## Search over share of Ni replaced by Ag for a target maximum zone-centre vibration frequency of MgNiSb (half-Heusler)

This section finds the share of Ni replaced by Ag giving MgNiSb (half-Heusler) a maximum zone-centre vibration frequency of 242.0 cm⁻¹, within 4.0 cm⁻¹, using PET-OMAD-S calculations in UPET 0.3.1. No runs are provided outside the set 0, 25, 50, 75 and 100 %.

The search starts at 0 %, which gives 269.3 cm⁻¹. After the first run, at a boundary setting, the value exceeded the target. The search continues on the one remaining side with 50 %, which yields 243.6 cm⁻¹. With 243.6 cm⁻¹ at 50 %, the target of 242.0 cm⁻¹ is met after two runs.